**Band gap of ZrTiO4 (Pc) as a function of biaxial strain in the (010) plane**

Problem: find the biaxial strain in the (010) plane at which the band gap of ZrTiO4 (Pc) reaches 2.63 eV within 0.01 eV. The band gap is calculated with LDA in VASP. Calculations are available only at the following settings: -3.6, -2.4, -1.2 and 0 %.

The search begins at 0 %, where the value obtained is 2.89 eV. An extreme setting was used first and gave a value above the target. The search is thus confined to the settings on the opposite side, of which -1.2 % is taken next. It yields 2.86 eV.

The change was in the correct direction but too small. Continuing to -2.4 % gives 2.80 eV. The previous step did not go far enough, so the setting is moved on in the same direction, to -3.6 %. This gives 2.63 eV. The tolerance is met, and no further runs are needed. The search took four runs.